Sought here is the strain along [100] under uniaxial stress that gives Cs3RbF4 (Cmmm) a uniaxial stress of -0.403 GPa within 0.040 GPa. The values come from PET-MAD-S 1.6 in UPET. Runs are possible only at -1.5, -0.75, +0.75 and +1.5 %.

At -0.75 %, the first run gives -0.183 GPa. It is known that more stretching needs more tensile stress. With the current value too high, that points to -1.5 %, and the run there gives -0.388 GPa. The target of -0.403 GPa is met within the tolerance, and the search is complete after two runs.